Among 14 crystals of space group P-3m1, a crystal with a minimum direct gap of 1.1 eV, within 0.1 eV, is sought. Each minimum direct gap comes from an LDA calculation in SIESTA 5.4.2, done one candidate after another. All calculations start from structures relaxed with PBE. Each candidate's mean atomic mass is known beforehand and shown in the table below.

```
candidate   mean atomic mass (u)
Y3ScO6                      40.8
HgSnPb4S6                  111.7
NaLiAg2Te2                  83.5
Rb2SnF6                     44.8
Sr3CaNb2O9                  42.2
ScAl3O6                     22.2
HgSnPb4Te6                 159.5
Al2InN3                     35.1
Sc2InN3                     41.1
ScInN2                      46.9
ScIn3O6                     48.5
BaMg2Sb2                    85.9
HgSnPb4Se6                 135.2
ScAlN2                      25.0
```

Earlier results for crystals of space group P-3m1 show that those with a higher mean atomic mass mostly have a smaller minimum direct gap, and this guides the choice.

The search begins with NaLiAg2Te2, which gives 0.4 eV.

ScIn3O6 follows, as its mean atomic mass of 48.5 u is lower and the last result was too low. The result is 1.1 eV.

That value lies within the tolerance, and the search among crystals ends here after two runs.